**Target minimum direct gap of InP (zinc blende): determination of the thickness of a film with (110) faces**

Target: a minimum direct gap of 1.314 eV for InP (zinc blende), within 0.060 eV, set by thickness of a film with (110) faces. Runs use LDA in GPAW. Geometries come from a prior relaxation with PBEsol. Settings other than 4.2, 8.3, 12.5 and 16.6 Å are not available.

The search begins at 4.2 Å, giving 2.019 eV.

The first run used an extreme setting and gave a value that is too high, which leaves settings on one side only. The next is 12.5 Å, giving 1.039 eV.

With the target between the results at 4.2 Å and 12.5 Å, the next run at 8.3 Å gives 1.280 eV.

This meets the target within the tolerance, and no further runs are needed.